### Finding the strain along [100] under uniaxial stress that gives In3Sb2P (Imm2) the wanted mean nearest-neighbour distance

At which strain along [100] under uniaxial stress does the mean nearest-neighbour distance of In3Sb2P (Imm2) reach 2.633 Å, within 0.001 Å? We answer this with PBEsol calculations in GPAW. Only -1.5, -0.75, 0, +0.75 and +1.5 % are available as settings for the runs.

We begin with -1.5 %, which gives 2.630 Å. The current value is too low. Physics tells us that stretching a crystal usually moves its atoms apart. On that basis we pick 0 % next and get 2.636 Å. A straight line through the last two points meets the target at roughly -0.75 %. At -0.75 %, the nearest setting, we get 2.633 Å. We reach the target with -0.75 %, which gives 2.633 Å.

Here are all of these runs in one table, in the order we ran them.

```json
[
  {"strain (%)": -1.5, "mean nearest-neighbour distance (Å)": 2.630},
  {"strain (%)": 0, "mean nearest-neighbour distance (Å)": 2.636},
  {"strain (%)": -0.75, "mean nearest-neighbour distance (Å)": 2.633}
]
```